Searching among crystals that contain carbon for a chosen minimum direct gap

One at a time, 14 crystals that contain carbon are examined with PBEsol in the unnamed code to find a crystal whose minimum direct gap comes to 1.40 eV, within 0.10 eV.

The candidates are listed below together with their mean atomic mass, which is known beforehand.

```
candidate     structure  mean atomic mass (u)
SiC         zinc blende                    20
Si2C3               R3m                    18
ZnCO3              R-3c                    25
GeCO4                P2                    25
YGaCO            P6_3mc                    47
HfC              P6_3mc                    95
ZnCN2             I-42d                    26
ScInC3N6            R3c                    25
Ga4CN2O           I-42m                    42
Au2SeC2SN2           Pm                    70
Li2SeC2SN2           Pm                    22
SnC2O6               C2                    27
CO2               I-42d                    15
CaZnC2O6            R-3                    23
```

In crystals that contain carbon, as earlier calculations show, a higher mean atomic mass mostly coincides with a smaller minimum direct gap. The search takes this tendency as its guide.

1. The first calculation, for ScInC3N6, yields 2.70 eV.
2. Too high, then. Moving to a higher mean atomic mass leads to YGaCO (47 u), for which the calculation returns 2.59 eV.
3. With the value above the target, Au2SeC2SN2 is chosen for its higher mean atomic mass of 70 u. Its result is 2.24 eV.
4. The last result lies above the target, which points to a crystal with a higher mean atomic mass. HfC, at 95 u, produces 0.59 eV.

The results gathered so far, read alongside the guiding rule, place the mean atomic mass of the sought crystal somewhere between 70 u and 95 u. No untested candidate sits within those bounds, and so the search ends here. The closest value came from HfC, with 0.59 eV.